**Searching for a wanted density of states near the Fermi level across crystals of four elements**

We have 12 crystals of four elements, and we want to find one with a density of states near the Fermi level of 0.80 states/eV per atom, within 0.02 states/eV per atom. The density of states near the Fermi level is calculated with WC in FLEUR, one candidate at a time. The crystal structures used here were relaxed beforehand with a different method, rev-vdW-DF2.

The table below lists the mean atomic mass of each candidate, which is already known:

```
candidate           mean atomic mass (u)
Re2TeSe2S (P3m1)                     115
TaWP2I2 (P-6m2)                      113
AlPd3Pb2Br2 (Imm2)                   115
TaMoTe2S2 (P3m1)                      99
Si3Ge2PbC2 (P3m1)                     58
NbWTeS3 (P3m1)                        83
Si3Ge2SnC2 (P3m1)                     47
MgGe2SnTe5 (P3m1)                    103
ReWTeS3 (P3m1)                        99
TiPtTe2Se2 (P-3m1)                   109
TiWSeS3 (P3m1)                        68
GaGe2SbTe5 (P3m1)                    108
```

When we choose among the candidates, a pattern from earlier results helps. In crystals of four elements, those with a higher mean atomic mass mostly also have a higher density of states near the Fermi level.

1. We start with ReWTeS3, whose density of states near the Fermi level comes out as 0.44 states/eV per atom.
2. Since the value is too low, a crystal with a higher mean atomic mass is chosen next. This is Re2TeSe2S, with 115 u, and it gives 0.82 states/eV per atom.

This falls within the tolerance, so the search is complete after two runs, and this crystal is our answer.